**Finding the biaxial strain in the (001) plane that gives AlGa2As2P (Imm2) a target band gap**

At what biaxial strain in the (001) plane does the band gap of AlGa2As2P (Imm2) come to 1.989 eV, within 0.004 eV? To find out, we ran mBJ calculations in VASP at several settings. These calculations start from structures that had already been relaxed with PBE. The calculations can only be carried out at -1, -0.5, 0, +0.5 and +1 %, so the answer has to come from among these settings.

The first run, at 0 %, gives 2.036 eV. Because the result is too high and the trend is not yet known, a second calculation follows at +0.5 %, with 2.012 eV. From a straight line through the previous two points, the target should lie at roughly +0.98 %. Running at the nearest setting, +1 %, gives 1.987 eV. That does it: +1 % gives 1.987 eV, within the tolerance of the target, after three runs altogether.